The task is to find the pressure at which Si2GeSnO8 (Imm2) has a lattice parameter b of 6.28 Å, to within 0.01 Å. Calculations with TPSS, performed in VASP, provide the answer. Only the settings 0, 5, 10 and 15 GPa can be used in the calculations.

The first run, at 0 GPa, gives 6.34 Å. The value obtained so far is too high. Since pressure usually shortens the lattice parameters, the next run uses 5 GPa, which gives 6.28 Å. This agrees with the target of 6.28 Å within the tolerance, which concludes the search after two runs.